Calculations with MACE-MPA-0 in MACE 0.3.16 determine which biaxial strain in the (0001) plane brings the in-plane stress of Pt3Ru5 (P-6m2) to 10.8 GPa, within 1.0 GPa. Runs are possible only at the following settings: -2, -1, +1 and +2 %.

A first calculation at +1 % gives 5.8 GPa. The current value is too low. Since more stretching needs more tensile stress, the next run moves to +2 %, which gives 10.8 GPa. The result matches 10.8 GPa within the tolerance. The search ends here.